The density of 16 crystals of space group P6_3/mmc is calculated one by one with PBE in VASP 6.6.1 until one comes within 0.40 g/cm³ of 6.11 g/cm³.

Each candidate's mean atomic mass is known beforehand and is shown in the following table.

| candidate | mean atomic mass (u) |
|---|---|
| Ti2GeC | 45.1 |
| Mn3Ir | 89.3 |
| AlPbO2 | 66.5 |
| CsCuCl3 | 60.6 |
| Sc2Tl | 98.1 |
| Au2B3 | 85.3 |
| YAlCo3Si | 53.5 |
| Li2Ti | 20.6 |
| Ni2Pd | 74.6 |
| BaZrS3 | 64.9 |
| ZnPb3 | 171.7 |
| Sc2In | 68.2 |
| Ir3Mo | 168.2 |
| NbC | 52.5 |
| Ti2SnC | 56.6 |
| MgAgN | 48.7 |

The search is guided by earlier results for crystals of space group P6_3/mmc, in which those with a higher mean atomic mass mostly also have a higher density.

1. The search starts with Mn3Ir, which gives a density of 12.69 g/cm³.
2. The result lies above the target. The next candidate therefore has a lower mean atomic mass: Li2Ti, at 20.6 u, which gives 2.00 g/cm³.
3. The last two results, joined by a straight line, point to a mean atomic mass of about 47.0 u. Running MgAgN (48.7 u), the nearest remaining, gives 5.52 g/cm³.
4. A straight line through the last two results puts the target at a mean atomic mass of about 53.4 u. Of the candidates left, YAlCo3Si comes nearest (53.5 u), and it gives 6.28 g/cm³.

With this, the search has found the crystal it was looking for after four runs.